# The formation energy of crystals of space group Pnma: locating a chosen value

To find which of 9 crystals of space group Pnma reaches a formation energy of -0.700 eV/atom within 0.060 eV/atom, calculations with PBE in CP2K 2026.2 are made candidate by candidate.

Listed below is the mean atomic mass of every candidate, which is known in advance.

```
candidate  mean atomic mass (u)
Ca3AsN                    41.83
CaZrS3                    45.50
NbCrP                     58.63
YScO3                     36.37
Sr2ZnS3                   56.13
WPO5                      42.12
SrRuO3                    47.34
AlPd2                     79.94
PtGe                     133.86
```

Earlier results for crystals of space group Pnma show that those with a higher mean atomic mass mostly have a higher formation energy, which guides the choice among these candidates. The first candidate is Ca3AsN, and its formation energy comes out as -1.088 eV/atom. With the result below the target, NbCrP is chosen for its higher mean atomic mass of 58.63 u. It gives -0.739 eV/atom. Since this is within the tolerance of the target value, this crystal is the one that was looked for, found after two runs.